Locating the pressure at which MgCdS2 (R-3m) reaches the wanted lattice parameter c

We look for the pressure that gives MgCdS2 (R-3m) a lattice parameter c of 17.84 Å, to within 0.03 Å, using PBE+D3(BJ) in GPAW 26.7.0. We can run the calculations only at 0, 4, 8 and 12 GPa.

First run at 0 GPa: 18.33 Å. So far the value is too high, and pressure usually shortens the lattice parameters. This points to 8 GPa as the next setting. It gives 17.84 Å. That is within the tolerance. The search takes two runs in total.